At what thickness of a film with (11-20) faces does the density of states near the Fermi level of TaN (WC type) come to 0.508 states/eV per atom, within 0.007 states/eV per atom? Calculations with PBEsol in GPAW answer this. The computed data cover only the settings 5.9, 7.3, 8.8 and 10.2 Å.

Initially, at 7.3 Å, the value is 0.533 states/eV per atom. To learn which way lowers the value, which is too high, a second run at 10.2 Å follows, with 0.419 states/eV per atom.

The runs at 7.3 Å and 10.2 Å enclose the target, and 8.8 Å, lying between them, gives 0.508 states/eV per atom. The target of 0.508 states/eV per atom is thus met within the tolerance.